Suppose we need the density of MgB2 (P6/mmm) to be 2.76 g/cm³, within 0.01 g/cm³. Calculations with PET-OMat-S in UPET tell us which biaxial strain in the (11-20) plane achieves this. Calculations are available only at the following settings: -2.4, -1.6, -0.8 and 0 %.

A first calculation at -0.8 % yields 2.68 g/cm³. The value so far is too low. Since stretching a crystal usually lowers its density, the next setting to try is -1.6 %, which gives 2.72 g/cm³. A straight line through the last two runs reaches the target at about -2.40 %. The nearest available setting is -2.4 %, which gives 2.76 g/cm³. This is within the tolerance, so the search ends here after three runs.